### Biaxial strain in the (0001) plane needed to reach a target minimum direct gap for Al2GaInO6 (R3)

Using VASP 6.6.1 with PBE, we look for the biaxial strain in the (0001) plane at which the minimum direct gap of Al2GaInO6 (R3) comes to 2.696 eV, to within 0.030 eV. Runs are possible only at -1.2, 0, +1.2 and +2.4 %.

At -1.2 %, the first run gives 3.207 eV. With the first run at a limit of the range and its value too high, the remaining choices all lie on one side. The run at 0 % yields 3.106 eV.

Moving further in the same direction, a run at +1.2 % yields 2.921 eV. From the last two results, a straight line suggests roughly +2.7 %. The nearest choice is +2.4 %, which gives 2.679 eV. The target of 2.696 eV is met within the tolerance, and the search is complete after four runs.